We look for the biaxial strain in the (001) plane that brings the Fermi velocity of TiTaRe2 (P2/m) to 5.35 ×10⁵ m/s, within 0.01 ×10⁵ m/s, calculating each setting with PBE in GPAW 26.7.0. We can only run the calculations at -1.5, -1, -0.5 and 0 %.

Run one is at 0 %. It gives 5.18 ×10⁵ m/s.

The value from the first run, made at the extreme setting, is too low. With only one direction left, we take -1 % next. The result is 5.35 ×10⁵ m/s. That result is close enough to the target of 5.35 ×10⁵ m/s, and we stop after two runs.